### Matching a target maximum zone-centre phonon frequency without LO shift within a set of crystals that contain iridium

We want to find, among 8 crystals that contain iridium, one whose maximum zone-centre phonon frequency without LO shift is 681.4 cm⁻¹ to within 20.0 cm⁻¹. Each candidate is calculated in turn with PBE in CP2K.

Below is the mean nearest-neighbour distance of every candidate as obtained in earlier calculations.

```
candidate	structure	mean nearest-neighbour distance (Å)
RhIrO4	Cmmm	1.965
AlCuIr	half-Heusler	2.469
LaIrGe3	I4mm	2.618
Na4IrO4	I4/m	2.094
PdIrSi2	Pmm2	2.462
LiAl2Ir	Heusler	2.615
InIr	CsCl type	2.826
AlIr	CsCl type	2.610
```

Earlier results for crystals that contain iridium show that those with a larger mean nearest-neighbour distance mostly have a lower maximum zone-centre phonon frequency without LO shift, and this guides which candidate to try next.

The first candidate is LiAl2Ir, and its maximum zone-centre phonon frequency without LO shift comes out as 435.8 cm⁻¹. Below target. A candidate with a smaller mean nearest-neighbour distance is taken: Na4IrO4, mean nearest-neighbour distance = 2.094 Å, giving 684.0 cm⁻¹. Since the result agrees with the target value, 681.4 cm⁻¹, within the tolerance, this is the crystal we wanted.